One at a time, 11 crystals that contain lead are calculated with HSE06 in VASP until one shows a band gap of 0.58 eV, within 0.10 eV. The structures used here had been relaxed beforehand with PBEsol.

The following table gives the known mean atomic mass of each candidate.

| candidate | mean atomic mass (u) |
|---|---|
| ZnPbTe2 (P-4m2) | 131.9 |
| Ti2SnPb3O9 (Cmm2) | 65.3 |
| LaScPbO4 (I4mm) | 65.0 |
| BePb2SeS2 (P3m1) | 94.4 |
| SrHfTiPbO6 (Pmm2) | 61.7 |
| Ba2TiPbO6 (P4/mmm) | 62.6 |
| ZnPb2Te3 (P-3m1) | 143.8 |
| SnPb4TeS4 (R3m) | 120.3 |
| RbPb2I5 (I4/mcm) | 141.8 |
| Pb2SeS (P4mm) | 131.4 |
| CaHf2PbO6 (Pmm2) | 70.0 |

For crystals that contain lead, earlier results indicate that the band gap is mostly smaller where the mean atomic mass is higher. The search uses this as a guide.

First comes LaScPbO4, with a band gap of 2.96 eV. With the result above the target, SnPb4TeS4 is chosen for its higher mean atomic mass of 120.3 u. It gives 0.57 eV. Since this is within the tolerance of the target value, this crystal is the one that was looked for, found after two runs.